Looking for the right band gap among crystals that contain indium

We are looking for a crystal with a band gap of 1.82 eV, within 0.09 eV, among 14 crystals that contain indium. The band gap of each candidate is calculated with LDA (VWN) in FLEUR MaX-R8.1, one by one. The atomic positions and cell shapes come from an earlier relaxation with PBEsol.

Each candidate's mean atomic mass is known in advance, as the table shows:

```
candidate   structure  mean atomic mass (u)
InAgO2       P6_3/mmc                  63.7
InBP2            P3m1                  46.9
ScGa2InO6          R3                  39.5
GaInS2         Pmn2_1                  62.2
YScGaInN4        P2/m                  46.8
LiInO2           R-3m                  38.4
GaIn        CsCl type                  92.3
Mg10InPb        P-62m                  47.1
AlInP2          P-4m2                  50.9
GaInSbP          P3m1                  84.3
GaInAs2          P3m1                  83.6
AlGaIn2O6       P-6m2                  42.2
Y2InN3         I4/mmm                  55.8
Na3ScIn2S6       C2/m                  44.7
```

Earlier results for crystals that contain indium offer a useful guide: those with a higher mean atomic mass mostly have a smaller band gap. We start with Na3ScIn2S6, which comes out at 1.67 eV. The result is below the target, so we turn to a crystal with a lower mean atomic mass, namely ScGa2InO6 (39.5 u), which gives 2.76 eV. A straight line through the last two results puts the target at a mean atomic mass of about 44.0 u. Of the crystals left, AlGaIn2O6 comes closest, at 42.2 u, and it gives 1.77 eV. So this is the crystal we set out to find, and it took three runs to get there.